Picking a crystal from crystals of space group I-4m2 to match a set formation energy

Problem: which of 11 crystals of space group I-4m2 has a formation energy of -0.4505 eV/atom, within 0.1000 eV/atom? I calculate the formation energy with MACE-MPA-0 in MACE 0.3.16, one candidate at a time. From earlier calculations, the candidates have the following mean nearest-neighbour distances.

| candidate | mean nearest-neighbour distance (Å) |
|---|---|
| Zn3Te2S | 2.5525 |
| ScNbO4 | 2.0191 |
| Ti3NiPt2Ge3 | 2.5299 |
| GaIn2Sb3 | 2.7824 |
| Al3Ga4BiAs6 | 2.5037 |
| Al2GaAs3 | 2.4775 |
| HfNbSiGeO8 | 1.7734 |
| Zr2SiPbO8 | 1.8955 |
| LuNbSiGeO8 | 1.7758 |
| Ga2InAs2P | 2.4849 |
| SmGa3Pd | 2.6497 |

I choose using a trend from earlier results for crystals of space group I-4m2: where the mean nearest-neighbour distance is larger, the formation energy is mostly higher as well.

The first candidate is Ga2InAs2P. Its formation energy is -0.3112 eV/atom. The result is above the target. Next I try Al2GaAs3, whose mean nearest-neighbour distance is smaller (2.4775 Å), and obtain -0.4436 eV/atom. This crystal is the answer, and I need no further candidates.